Using LDA in the unnamed code, we searched for the biaxial strain in the plane normal to [111] that brings the pressure of Ir (fcc) to 14 GPa, with a tolerance of 1 GPa. The calculations could only be carried out at -2.5, -2.08, -1.67, -0.83, -0.42, +0.42, +0.83, +1.25, +1.67 and +2.08 %, so the answer has to be read from these settings.

A first run at +1.67 % yielded -9 GPa.

The value obtained so far was too low, and since stretching a crystal lowers the pressure in it, the search moved to -0.42 %, which gave 3 GPa.

A linear estimate from the latest two points places the target at roughly -2.34 %, and the run at the nearest setting, -2.5 %, returned 17 GPa.

The last two runs, joined by a straight line, point to about -2.05 %. At -2.08 %, the nearest setting we could use, the calculation gave 14 GPa.

That is close enough to the target of 14 GPa, and no further runs were needed.